The task is to find, among 11 crystals of space group Pm, a crystal whose volume per atom is 15.5 Å³ to within 0.5 Å³. I run PBEsol calculations in VASP 6.6.1 for one candidate after another.

The mean atomic mass of each candidate is already known and is listed below.

```
candidate,mean atomic mass (u)
ZnCd3Se4,89.81
AlIn3S4,62.46
Al2GaInSbAsP2,62.14
Ni3PtSi3Ge,66.01
Y6ZnSiN8,46.18
La2ScAlO6,44.58
Zn2CdSnO4,53.23
Ta2Nb2V2C5N,60.30
Zn3MoN4,43.51
Cs2Y2S3O,69.48
Ga5In3As8,80.78
```

Earlier results on crystals of space group Pm link a higher mean atomic mass to a larger volume per atom in most cases, and I rely on that when picking candidates.

1. I begin the search with Al2GaInSbAsP2 and obtain a volume per atom of 24.2 Å³.
2. That is too high, so I turn to a crystal with a lower mean atomic mass: Zn3MoN4, whose mean atomic mass is 43.51 u. It gives 12.3 Å³.
3. The linear estimate from the last two results is a mean atomic mass of about 48.52 u. Among the remaining crystals, Y6ZnSiN8 with 46.18 u is nearest, and its result is 15.5 Å³.

This crystal meets the requirement, so no further candidates need to be checked.